# Finding a match for a given minimum direct gap in crystals that contain oxygen

Search among 11 crystals that contain oxygen for a minimum direct gap of 1.6 eV, tolerance 0.1 eV. Method: LDA in PySCF, one candidate per run. The crystal structures were relaxed beforehand with r2SCAN. The table lists the known mean atomic mass of each candidate.

```
candidate	structure	mean atomic mass (u)
KYSn2O6	Amm2	46.1
GeO2	rutile	34.9
LaCuTeO	P4/nmm	86.5
SnO2	P6_222	50.2
SrTiO3	cubic perovskite	36.7
LiNbO2	P6_3/mmc	33.0
KYSn2O6	Fm-3m	46.1
Al2CuAgO4	P-6m2	36.2
Ba2TiPbO6	Amm2	62.6
LiO	P6_3/mmc	11.5
LaCuSeO	P4/nmm	74.4
```

Earlier results on crystals that contain oxygen are used here. In that group, the minimum direct gap is mostly smaller where the mean atomic mass is higher.

Start: LaCuTeO, with a minimum direct gap of 1.4 eV.

Below target. Next candidate: LaCuSeO, whose mean atomic mass is lower at 74.4 u. Result: 1.4 eV.

The value falls short. A crystal with a lower mean atomic mass should help. Ba2TiPbO6, at 62.6 u, gives 0.9 eV.

The result for Ba2TiPbO6 moved away from the target, against the rule of thumb. The mean atomic mass does not decide alone. The search continues. To raise the result, a candidate with a lower mean atomic mass is needed, and LiNbO2 (33.0 u) is calculated next, giving 1.6 eV.

The target was 1.6 eV. This crystal meets it, so the search stops.